The task is to find which of 12 crystals that contain niobium has an effective hole mass of 2.4 mₑ, within 0.1 mₑ. The effective hole mass is calculated for one candidate at a time with SCAN in VASP.

Values of minimum direct gap for each candidate, from earlier calculations, are listed below.

| candidate | minimum direct gap (eV) |
|---|---|
| NbAg3Se4 (P-43m) | 1.93 |
| Nb2Pb4O9 (P-3m1) | 2.86 |
| BaNbAsO6 (P312) | 2.46 |
| LaNbO4 (Cmmm) | 2.79 |
| NaNbN2 (R-3m) | 1.42 |
| ScNbO4 (Cmmm) | 2.66 |
| NbAu3Se4 (P-43m) | 0.90 |
| NbGeAsO6 (P312) | 1.15 |
| Nb2MoO8 (Cmm2) | 2.05 |
| LiTaNbHO6 (R3) | 3.65 |
| SrNbAsO6 (P312) | 2.76 |
| NaLiTaNbO6 (R3) | 3.74 |

For crystals that contain niobium, earlier results indicate that a larger minimum direct gap mostly goes with a larger effective hole mass. The next candidate is chosen on this basis. Starting with Nb2Pb4O9, the result is 1.5 mₑ. Below target. Next is LiTaNbHO6, with a larger minimum direct gap (3.65 eV). Result: 1.7 mₑ. The result falls short of the target. The next candidate has a larger minimum direct gap: NaLiTaNbO6 (3.74 eV), which gives 2.4 mₑ. This crystal is the one sought, and the search ends.